There are 11 candidates, all of them crystals of space group Cmcm. We want one with a mean nearest-neighbour distance of 2.043 Å, accurate to 0.050 Å. The calculations use PBE, run in the unnamed plane-wave code. The table below gives the known mean atomic mass of every candidate.

<table>
<tr><th>candidate</th><th>mean atomic mass (u)</th></tr>
<tr><td>Li2Al</td><td>13.62</td></tr>
<tr><td>FeB</td><td>33.33</td></tr>
<tr><td>CsCu2Cl3</td><td>61.06</td></tr>
<tr><td>HfSi2</td><td>78.22</td></tr>
<tr><td>Li2AuF5</td><td>38.23</td></tr>
<tr><td>NaHO</td><td>13.33</td></tr>
<tr><td>CoSO4</td><td>25.83</td></tr>
<tr><td>Na2FeO4</td><td>23.69</td></tr>
<tr><td>FePd6Pt</td><td>111.18</td></tr>
<tr><td>MgSeO4</td><td>27.88</td></tr>
<tr><td>TaCuO3</td><td>58.50</td></tr>
</table>

Earlier results for crystals of space group Cmcm show a trend. Those with a higher mean atomic mass mostly have a larger mean nearest-neighbour distance. We use this to guide the choice.

The first candidate is TaCuO3. Its mean nearest-neighbour distance comes out as 1.904 Å. That value is too low. A higher mean atomic mass should help, so we try HfSi2 (78.22 u). The result is 2.573 Å. The linear estimate gives a mean atomic mass of 62.60 u. The best match left is CsCu2Cl3, at 61.06 u. The calculation gives 2.542 Å. The results so far, together with the rule that guided the search, place the wanted crystal at a mean atomic mass between 58.50 u and 61.06 u. None of the untried candidates has a mean atomic mass in that range. The closest result was that of TaCuO3, at 1.904 Å. The search therefore ends here without a match.